This section searches for the biaxial strain in the (001) plane at which Mg3Cd2O5 (Immm) has a density of 5.69 g/cm³, within 0.01 g/cm³. The runs use LDA in CP2K. No values are stored for settings other than 0, +1, +2 and +3 %.

A first calculation at 0 % yields 5.84 g/cm³. So far the result is too high, and stretching a crystal usually lowers its density. This points to +2 % as the next setting. It gives 5.69 g/cm³. This is within the tolerance, so the search ends here.